Which of the 9 crystals of space group P6_3 has a refractive index of 1.609, within 0.020? We calculate the refractive index of one candidate after another with PBE in VASP.

For reference, the table lists the band gap of each candidate, taken from earlier calculations.

| candidate | band gap (eV) |
|---|---|
| RbLiSO4 | 5.3 |
| AgIO3 | 2.3 |
| LiIO3 | 3.6 |
| KLiSO4 | 5.4 |
| KAlGeO4 | 3.7 |
| RbAlGeO4 | 3.7 |
| NaLiSO4 | 4.9 |
| LiAgSO4 | 2.7 |
| CsLiSO4 | 5.4 |

Among crystals of space group P6_3, a larger band gap has mostly gone together with a lower refractive index in earlier results. This trend, which we apply only within crystals of space group P6_3, guides our choice. The search starts with NaLiSO4, for which the result is 1.479. That is too low, so the next candidate should have a smaller band gap: KAlGeO4, with 3.7 eV, which gives 1.614. This is the crystal we were looking for, so the search ends here after two runs.